This search covers 12 crystals of space group R-3m that contain boron. The target is a density of states near the Fermi level of 0.295 states/eV per atom, within 0.010 states/eV per atom. We run r2SCAN in the unnamed code for one candidate at a time. We already know the mean nearest-neighbour distance of every candidate from earlier calculations:

| candidate | mean nearest-neighbour distance (Å) |
|---|---|
| MoB2 | 1.933 |
| Y2B | 2.594 |
| SnB3 | 1.904 |
| VB2 | 1.872 |
| Al2CuB6 | 1.943 |
| Al2RuB6 | 1.944 |
| WB3 | 1.870 |
| Ta2BP | 2.352 |
| WB2 | 1.935 |
| Al2NiB6 | 1.915 |
| Mg2Ni3B | 2.315 |
| Al2CoB6 | 1.930 |

This rule holds for crystals of space group R-3m that contain boron in earlier results: if the mean nearest-neighbour distance is larger, the density of states near the Fermi level is mostly higher too. It guides the search.

The first candidate is Al2CoB6. The calculation gives 0.203 states/eV per atom.

The result is too low, so we go to a larger mean nearest-neighbour distance. The next candidate is Al2RuB6 (mean nearest-neighbour distance 1.944 Å). We get 0.431 states/eV per atom.

This is too high. So we pick a crystal with a smaller mean nearest-neighbour distance: MoB2, with 1.933 Å. It gives 0.298 states/eV per atom.

MoB2 gives 0.298 states/eV per atom. This meets the target of 0.295 states/eV per atom. It took three runs.